At which pressure does the shear modulus of TiH2 (I4/mmm) come to 28.99 GPa, within 0.60 GPa? We answer this with calculations using PBEsol in VASP. Runs are possible only at 0, 3, 6, 9 and 12 GPa, and the search therefore stays within this set.

The first run, at 9 GPa, gives 36.14 GPa.

The result exceeds the target. We test 3 GPa to learn which way the value moves and get 29.26 GPa. The target is met at 3 GPa, with 29.26 GPa. In total we use two runs.